Sought is the strain along [010] under uniaxial stress at which Sn4Se3S5 (Cm) has a mean nearest-neighbour distance of 2.596 Å (within 0.001 Å). Calculations with PBEsol in VASP 6.6.1 are used for this. No settings other than -3.6, -2.4, -1.2 and 0 % are accessible for the runs.

The search is started at −1.2 %, where 2.604 Å results. It is known that stretching a crystal usually moves its atoms apart. With the current value too high, the search was therefore moved to −3.6 %, which gave 2.592 Å.

The linear estimate from the last two runs is about −2.8 %. At −2.4 %, the closest setting available, 2.598 Å is obtained. A setting that meets the tolerance was not found. The results at −3.6 % and −2.4 %, which are neighbours among the available settings, lie on either side of 2.596 Å, and the one at −2.4 % is closest, with 2.598 Å. By linear interpolation, 2.596 Å would be reached at about −2.8 %.